Choosing the share of S replaced by Se for a target lattice parameter a in PtS2 (single layer)

This section looks for the share of S replaced by Se that brings the lattice parameter a of PtS2 (single layer) to 3.610 Å within 0.009 Å. Each run is a PBE calculation in CP2K 2026.2. The available settings are 0, 25, 50, 75 and 100 %. Nothing in between can be computed.

We start at 75 % and get 3.700 Å. That is too high. One run does not tell us which way to go, so we make a second run at 25 %, which gives 3.607 Å. That is close enough to 3.610 Å, and the search ends after two runs. Between the runs, an interpolation puts exactly 3.610 Å at roughly 26.6 %.